### The band gap across films that contain indium: looking for a given value

Among 10 films that contain indium, one with a band gap of 1.498 eV is wanted. Results within 0.060 eV count as a match. The band gap comes from PBEsol calculations in the unnamed plane-wave code, done for one candidate after another. For each candidate, the mean nearest-neighbour distance is already known from earlier work. The table shows these values.

```json
[
  {"candidate": "Al3In2P5(100)", "crystal structure": "Imm2", "film": "4.0 Å", "mean nearest-neighbour distance (Å)": 2.34},
  {"candidate": "ScAlIn2N4(010)", "crystal structure": "Cm", "film": "8.5 Å", "mean nearest-neighbour distance (Å)": 1.97},
  {"candidate": "In3AsP2(11-20)", "crystal structure": "P3m1", "film": "6.3 Å", "mean nearest-neighbour distance (Å)": 2.55},
  {"candidate": "In5As3P2(11-20)", "crystal structure": "R3m", "film": "4.2 Å", "mean nearest-neighbour distance (Å)": 2.53},
  {"candidate": "ScInS2(11-20)", "crystal structure": "P6_3/mmc", "film": "9.2 Å", "mean nearest-neighbour distance (Å)": 2.59},
  {"candidate": "Ga4InAs5(11-20)", "crystal structure": "R3m", "film": "4.1 Å", "mean nearest-neighbour distance (Å)": 2.42},
  {"candidate": "ZrInAgTe3(010)", "crystal structure": "P2_1/m", "film": "6.1 Å", "mean nearest-neighbour distance (Å)": 2.80},
  {"candidate": "In5Sb2P3(100)", "crystal structure": "Imm2", "film": "8.6 Å", "mean nearest-neighbour distance (Å)": 2.59},
  {"candidate": "In2S3(10-10)", "crystal structure": "R-3c", "film": "7.6 Å", "mean nearest-neighbour distance (Å)": 2.47},
  {"candidate": "GaInF6(11-20)", "crystal structure": "R-3", "film": "5.2 Å", "mean nearest-neighbour distance (Å)": 1.86}
]
```

The choice of candidate follows earlier results. For films that contain indium, the band gap mostly falls as the mean nearest-neighbour distance rises.

First, In5Sb2P3(100) is calculated. The result is 1.035 eV. The value lies below the target. A crystal with a smaller mean nearest-neighbour distance is therefore next. This is In2S3(10-10), at 2.47 Å. The result is 1.479 eV. The result lies within the tolerance. This crystal is the answer, found after two runs.